**A search for a wanted density of states near the Fermi level among crystals of space group P4mm**

This search covers 11 crystals of space group P4mm. The target density of states near the Fermi level is 0.448 states/eV per atom, with a tolerance of 0.030 states/eV per atom. One candidate at a time is calculated with PBE, using GPAW. The structures used here were not relaxed with the same method. Their relaxation had been done with r2SCAN. Before the search, the mean atomic mass is known for all candidates. Here are the values.

| candidate | mean atomic mass (u) |
|---|---|
| TiCuRhW | 99.54 |
| NbAlRhRu | 80.97 |
| TiPbSe3 | 98.40 |
| TiCuPtW | 122.58 |
| WMoSi3Ge | 72.78 |
| TaAlRhRu | 102.98 |
| AlRhRuMo | 81.73 |
| TiCuRuW | 99.08 |
| ZnPbS2 | 84.17 |
| ZnPbSe2 | 107.63 |
| TiCuIrW | 121.87 |

Among crystals of space group P4mm, a higher mean atomic mass mostly goes with a higher density of states near the Fermi level. Earlier results show this. We use it to choose the next candidate.

1. The first crystal tried is TaAlRhRu. The result is 0.598 states/eV per atom.
2. The value lies above the target. So the next candidate should have a lower mean atomic mass. We take TiPbSe3, whose mean atomic mass is 98.40 u. The result is 0.115 states/eV per atom.
3. A linear estimate from the last two results points to a mean atomic mass of about 101.56 u. The closest remaining candidate is TiCuRhW, with 99.54 u. Its result is 0.758 states/eV per atom.
4. The value is too high. We therefore choose a crystal with a lower mean atomic mass. That crystal is TiCuRuW, with 99.08 u. It gives 0.466 states/eV per atom.

The result lies within the tolerance. So this is the crystal sought.